We ask which of 9 crystals of the CsCl type has a Young's modulus of 174.80 GPa, within 6.00 GPa. We compute the Young's modulus for one candidate at a time with MACE-MPA-0 in MACE. Earlier calculations give the volume per atom of each candidate, as listed below.

| candidate | volume per atom (Å³) |
|---|---|
| GdMn | 22.1 |
| FeRh | 13.7 |
| LiMg | 20.3 |
| HfCu | 16.9 |
| FeSi | 10.2 |
| GaCo | 12.0 |
| YZn | 22.9 |
| LiAg | 16.1 |
| MgPd | 16.1 |

Earlier results for crystals of the CsCl type show that a larger volume per atom mostly goes with a lower Young's modulus. This trend guides the choice of candidates.

We compute HfCu first and obtain 122.47 GPa.

This falls short of the target. The next candidate has a smaller volume per atom. We choose FeRh, with 13.7 Å³, which yields 162.63 GPa.

By a linear estimate, the target corresponds to a volume per atom of about 12.7 Å³. GaCo, at 12.0 Å³, is the nearest remaining choice. It yields 200.47 GPa.

The search ends without a match. The results so far and the search rule place the wanted crystal at a volume per atom between 12.0 Å³ and 13.7 Å³. No untried candidate has a volume per atom in that range. The closest result was that of FeRh, at 162.63 GPa.